## Searching crystals that contain fluorine for a chosen maximum zone-centre phonon frequency without LO shift

We look for a maximum zone-centre phonon frequency without LO shift of 274.41 cm⁻¹, within 10.00 cm⁻¹, among 11 crystals that contain fluorine. Each candidate is calculated separately. The method is PBE+D3, the program SIESTA.

Below is the volume per atom of each candidate, as found in earlier calculations.

| candidate | structure | volume per atom (Å³) |
|---|---|---|
| Ba3CdF8 | Pm-3m | 18.28 |
| CsNaF2 | P4/mmm | 22.36 |
| CsKF2 | P4/mmm | 24.17 |
| Zn3CdF8 | Pm-3m | 11.47 |
| CsAgF2 | P4/mmm | 21.90 |
| Sr3CdF8 | Pm-3m | 15.79 |
| CsRbF2 | P4/mmm | 25.48 |
| AuBiH2F2 | R3m | 15.04 |
| Ag2BrF | P4/nmm | 20.16 |
| MgZnPF | P-6m2 | 17.55 |
| MgZnNF | P-6m2 | 12.24 |

Earlier results for crystals that contain fluorine show a pattern. Those with a larger volume per atom mostly have a lower maximum zone-centre phonon frequency without LO shift. We use this to choose the next candidate.

The first candidate is CsKF2. Its maximum zone-centre phonon frequency without LO shift comes out as 197.32 cm⁻¹.

Too low. We need a smaller volume per atom, so we take CsNaF2 (22.36 Å³). It gives 257.42 cm⁻¹.

The straight line through the last two results reaches the target at a volume per atom of about 21.85 Å³, and CsAgF2 (21.90 Å³) is closest among those left. It gives 268.06 cm⁻¹.

It is within the tolerance, so the search ends with this crystal.